## Selecting one of the crystals of space group I4/mmm by its density

Among 13 crystals of space group I4/mmm, we look for a density of 2.9 g/cm³. A deviation of up to 0.3 g/cm³ is accepted. Candidates are calculated one by one with LDA, using Quantum ESPRESSO 7.5.

Each candidate has a known mean atomic mass, as follows:

| candidate | mean atomic mass (u) |
|---|---|
| KLi2BN2 | 15 |
| AlGaNi12Si2 | 54 |
| Nb2O5 | 38 |
| HfNb2CN2 | 67 |
| ZrCo2Si2 | 53 |
| ScCu2 | 57 |
| YSc2InN4 | 44 |
| V2O5 | 26 |
| SrPd2Si2 | 71 |
| NaBrF | 41 |
| ZrMn4Al8 | 41 |
| HfAu2 | 191 |
| LaNi2P2 | 64 |

Among crystals of space group I4/mmm, earlier results link mean atomic mass and density: those with a higher mean atomic mass mostly have a higher density. This helps us pick.

The first candidate is NaBrF. Its density comes out at 3.8 g/cm³. Too high. We move to a lower mean atomic mass and pick Nb2O5, whose mean atomic mass is 38 u. This gives 3.4 g/cm³. This is too high. So the next crystal should have a lower mean atomic mass. We take V2O5, with mean atomic mass 26 u. It gives 2.9 g/cm³. The result is within the tolerance of the target. We have found the crystal.